# Searching crystals that contain arsenic for a wanted longitudinal speed of sound

Among 13 crystals that contain arsenic, we look for one whose longitudinal speed of sound comes to 5.23 km/s, with a tolerance of 0.05 km/s. We compute the longitudinal speed of sound candidate by candidate, using PET-OMAD-S in UPET 0.3.1. For every candidate, the mean atomic mass is already known. The table shows these values.

```
candidate            mean atomic mass (u)
Al3Ga2InAs4P2 (P1)                  58.07
Al4SbAs2N (Pmm2)                    49.19
Al3InSb3As (Pm)                     79.50
OsAs2 (Pnnm)                       113.36
AlIn3As4 (P-43m)                    83.89
AlGaSbAs (P3m1)                     73.35
AlGa2As3 (I-4m2)                    65.20
Ga6Sb5As (Cm)                       91.84
Ga2In5As7 (R3m)                     88.43
Li4Zn3CdAs4 (P-43m)                 53.00
Ga2In3As5 (Cm)                      85.85
NaMgAs (P4/nmm)                     40.74
CdSiAs2 (Aem2)                      72.58
```

To choose the next candidate, I rely on earlier results for crystals that contain arsenic: those with a higher mean atomic mass mostly have a lower longitudinal speed of sound. For the first candidate, Al4SbAs2N, we obtain 5.45 km/s. With the result above the target, we turn to a higher mean atomic mass. The candidate Al3Ga2InAs4P2 has a mean atomic mass of 58.07 u and gives 5.22 km/s. The search stops here, after two runs, because this crystal meets the target closely enough.